Of 9 crystals that contain lithium, we looked for one with a band gap of 1.203 eV to within 0.100 eV, calculating the band gap with PBE in SIESTA for one candidate at a time. Earlier calculations had given the formation energy for every candidate, as listed below.

```
candidate            formation energy (eV/atom)
LiScF4 (R-3m)                             -3.75
Li2ZnSi3 (P3m1)                           -0.12
LiAgGeO3 (Pmm2)                           -1.31
NaLiMgMn3O8 (R3m)                         -2.08
Li2PdPt2SN8 (C2/m)                         0.55
Li2Sn2O5 (Ccc2)                           -1.63
BaLi10La (Pmmm)                            0.09
BaLiLaHf3O9 (P3m1)                        -3.29
SrLi4S2Br2 (P4/mmm)                       -1.64
```

Earlier results for crystals that contain lithium showed that those with a higher formation energy mostly had a smaller band gap, and this guided the choice.

The first candidate was Li2ZnSi3, with a band gap of 0.000 eV.

To bring the value up, we picked LiAgGeO3, with a lower formation energy of -1.31 eV/atom, and obtained 0.304 eV.

The value fell short of the target, so we moved to a lower formation energy and took NaLiMgMn3O8 (-2.08 eV/atom), which gave 1.163 eV.

That matched the target of 1.203 eV, so the search stopped after three runs.